The task is to find, among 15 crystals that contain aluminium, a crystal with a band gap of 6.66 eV, within 0.20 eV. The band gap is computed for one candidate after another, using PBE0@PBE in GPAW. The crystal structures were relaxed beforehand with r2SCAN. Each candidate's mean atomic mass is given below. These values are known before the search begins.

| candidate | mean atomic mass (u) |
|---|---|
| BaAl2SnO6 (I-42m) | 40.6 |
| Rb2NaAlF6 (Fm-3m) | 33.5 |
| Lu2Y3AlO9 (P31m) | 52.5 |
| Al2GaSb2As (Imm2) | 73.7 |
| YAlO3 (cubic perovskite) | 32.8 |
| La3AlO6 (Amm2) | 54.0 |
| AlGa2BN4 (Pm) | 29.2 |
| AlGa3InSb4As (Cm) | 91.3 |
| Sr2TaAlO6 (P4/mmm) | 47.9 |
| Al2Ga2SbAs2P (Fmm2) | 62.0 |
| AlIn3As2P2 (Cmm2) | 72.9 |
| Al2CdS4 (I-4) | 42.1 |
| Sr2NbAlO6 (P4/mmm) | 39.1 |
| ZrAl2O5 (Cmcm) | 28.1 |
| La2LuAlO6 (C2/m) | 57.6 |

Among crystals that contain aluminium, a higher mean atomic mass mostly goes with a smaller band gap. This is known from earlier results. It helps us choose the next candidate.

1. The first candidate is Al2Ga2SbAs2P. Its band gap comes out as 2.10 eV.
2. That value is too low. A lower mean atomic mass should help, so we try ZrAl2O5 (28.1 u). The result is 7.50 eV.
3. We draw a straight line through the last two results. It reaches the target near a mean atomic mass of 33.4 u. The closest candidate left is Rb2NaAlF6 (33.5 u), which gives 10.28 eV.
4. The result for Rb2NaAlF6 moved away from the target. This goes against the rule of thumb. Clearly the mean atomic mass is not all that counts. We continue the search. We are above the target. We therefore move to a higher mean atomic mass. The candidate La2LuAlO6 has 57.6 u and gives 6.69 eV.

The crystal La2LuAlO6 satisfies the target of 6.66 eV with 6.69 eV. The search used four runs.